**Search over pressure for a target lattice parameter a in LuAl2BiO6 (Fm-3m)**

Using PBE in CP2K, the pressure is varied until the lattice parameter a of LuAl2BiO6 (Fm-3m) lies within 0.0050 Å of 7.4635 Å. The available settings were limited to 0, 3, 6 and 9 GPa.

A first run is made at 0 GPa and gives 7.4987 Å. So far the result is too high, and because pressure usually shortens the lattice parameters, the search moves to 3 GPa. There the calculation gives 7.4615 Å. With this value inside the tolerance, the search stops after two runs.